Which of the crystals that contain chlorine has the wanted formation energy

Which of 11 crystals that contain chlorine has a formation energy of -1.66 eV/atom, within 0.05 eV/atom? The formation energy is calculated for one candidate at a time with PBE in SIESTA. The volumes per atom of the candidates come from earlier calculations. They are as follows.

```
candidate            volume per atom (Å³)
Cs2BrClO6 (Cm)                      20.24
Rb2PdCl4 (P4/mmm)                   32.46
CsK3Cl4 (Pm-3m)                     36.00
LiAlCl4 (P-42c)                     27.80
Hf2Pb2P3Cl3 (P-6m2)                 23.48
Sr2BN2Cl (R-3m)                     21.17
K2BrCl (P4/mmm)                     30.28
K2HCl (P4/mbm)                      25.79
Rb2HCl (P4/mbm)                     29.52
Cs2SnPbI3Cl3 (Pmmm)                 44.39
Al2PCl (Pmn2_1)                     26.17
```

Among crystals that contain chlorine, those with a larger volume per atom mostly have a lower formation energy. The search uses this as a guide. Starting with Hf2Pb2P3Cl3 gives -0.65 eV/atom. The result is above the target. The next candidate should have a larger volume per atom. CsK3Cl4, at 36.00 Å³, gives -2.16 eV/atom. By a straight line through the last two results, the target lies at a volume per atom of about 31.85 Å³. Among those not yet calculated, Rb2PdCl4 is closest, with 32.46 Å³. Its result is -1.67 eV/atom. This crystal is the match. The search took three runs.